At which strain along [100] under uniaxial stress does the transverse strain of Hf5TiN6 (P4/mmm) reach −0.57 %, to within 0.06 %? Calculations with AM05 in SIESTA answer the question. The available runs cover -2, -1, +1 and +2 % and nothing in between.

We start at −1 % and obtain 0.28 %. It is known that a crystal that is stretched in one direction usually shrinks across it. With the current value too high, the search moves to +1 % and obtains −0.28 %. A linear estimate based on the last two runs lands at about +2.0 %, so the next run uses +2 %, the nearest available setting. It gives −0.55 %. The value meets the target of −0.57 % within the tolerance. The search is complete after three runs.